The goal is a volume per atom of 22.3 Å³, within 0.7 Å³, and the candidates are 11 crystals of space group Pm. Calculations with MACE-MPA-0+D3(BJ) in MACE are done for one candidate at a time.

The known mean atomic mass of all candidates is listed below.

| candidate | mean atomic mass (u) |
|---|---|
| Hf2GeSnO8 | 56.36 |
| K2TaNbO6 | 44.80 |
| TiSi8SnC10 | 25.57 |
| Si3Ge3N8 | 29.59 |
| MgCdSn2O4 | 54.77 |
| Bi4Sb4Te5SeS6 | 111.61 |
| W3MoSe6S2 | 98.78 |
| Ti3Si3N8 | 24.28 |
| Zn2CdHgS4 | 71.50 |
| In4Se3S | 91.03 |
| Zn3Cd2HgS6 | 67.83 |

In earlier results for crystals of space group Pm, the mean atomic mass and the volume per atom mostly rise together, so that a higher mean atomic mass tends to mean a larger volume per atom. The candidates are picked with this in mind.

1. First, Si3Ge3N8 is calculated, giving 11.4 Å³.
2. This is too low, so the next candidate has a higher mean atomic mass: Zn2CdHgS4, whose mean atomic mass is 71.50 u. It gives 22.4 Å³.

With this result, the search for a crystal near 22.3 Å³ is complete.